**Which of the crystals of two elements has the wanted transverse speed of sound**

We look for a crystal with a transverse speed of sound of 2.62 km/s, allowing 0.20 km/s. There are 16 candidates, all crystals of two elements. The calculations use PET-OMat-S+D3(BJ) in UPET, one candidate at a time.

Each candidate has a known volume per atom from earlier calculations. See the table.

| candidate | structure | volume per atom (Å³) |
|---|---|---|
| AlF3 | R-3c | 11.05 |
| Mg3Sb2 | P-3m1 | 25.25 |
| CaTe2 | Pa-3 | 34.70 |
| BaSe | rock salt | 36.08 |
| InN | zinc blende | 15.77 |
| InAs | zinc blende | 28.60 |
| ScN | rock salt | 11.22 |
| InP | zinc blende | 25.57 |
| K2S | antifluorite | 32.95 |
| Sn3N4 | P6_3/m | 16.78 |
| InSb | zinc blende | 35.19 |
| Na2S | antifluorite | 22.26 |
| CdSe | zinc blende | 28.70 |
| AlN | rock salt | 8.17 |
| GaAs | zinc blende | 22.97 |
| BaSe3 | P4/mbm | 26.84 |

The rule for crystals of two elements is simple. A larger volume per atom mostly comes with a lower transverse speed of sound. So volume per atom guides the search. First candidate: Na2S. Result: 2.97 km/s. Too high. Next is Mg3Sb2, whose volume per atom is larger (25.25 Å³). The result is 2.15 km/s. A straight line through the last two results puts the target at a volume per atom of about 23.54 Å³. Of those left, GaAs comes nearest, with 22.97 Å³. It gives 2.74 km/s. This crystal fits. The search stops here.